### A crystal with a chosen Debye temperature among crystals of space group Amm2

Among 9 crystals of space group Amm2, we look for a crystal whose Debye temperature equals 442.64 K within 10.00 K. Each candidate is calculated in turn with PBEsol in the unnamed code. Earlier calculations provide the volume per atom for every candidate, as the following table shows.

| candidate | volume per atom (Å³) |
|---|---|
| MgZnCd2O4 | 13.8 |
| ZrMo3CN3 | 10.4 |
| WMoO6 | 14.0 |
| Al3CoNiCu | 12.3 |
| Ti2Pd3MoGe3 | 15.1 |
| Ta2NbCN2 | 11.4 |
| Ti3Ag5 | 16.5 |
| WMoSiGe3 | 14.5 |
| TiW2CN2 | 10.0 |

For crystals of space group Amm2, earlier results link a larger volume per atom to a lower Debye temperature in most cases, which directs the search.

Starting with Ti3Ag5, we find a Debye temperature of 273.36 K.

This is too low, so we turn to a crystal with a smaller volume per atom: MgZnCd2O4, with 13.8 Å³, gives 304.04 K.

Being below the target, this points to a crystal with a smaller volume per atom, and Ta2NbCN2, at 11.4 Å³, yields 562.00 K.

The straight line through the last two results meets the target at a volume per atom of about 12.5 Å³, so Al3CoNiCu, with 12.3 Å³, comes next. It gives 476.79 K.

Search terminated without result. From the results so far and the search rule, the sought crystal should have a volume per atom between 12.3 Å³ and 13.8 Å³. None of the untried candidates falls in this interval. Closest value obtained: 476.79 K, for Al3CoNiCu.